### Shear strain between [001] and [100] required for a target mean nearest-neighbour distance of V3B2 (P4/mbm)

The shear strain between [001] and [100] is sought at which V3B2 (P4/mbm) has a mean nearest-neighbour distance of 2.064 Å within 0.001 Å. Each run is a PBEsol calculation in VASP 6.6.1. The accessible settings are limited to 0, +1.5, +3 and +4.5 %.

Starting at 0 % gives 2.076 Å. Since the first run, at an extreme setting, came out too high, only the settings on one side remain. Setting +1.5 % follows and gives 2.070 Å. A straight line through the last two runs reaches the target at about +3.0 %. The nearest available setting, +3 %, gives 2.064 Å. The target 2.064 Å is met within the tolerance, which ends the search after three runs.

All runs described above, in order of execution:

| strain (%) | mean nearest-neighbour distance (Å) |
|---|---|
| 0 | 2.076 |
| 1.5 | 2.070 |
| 3 | 2.064 |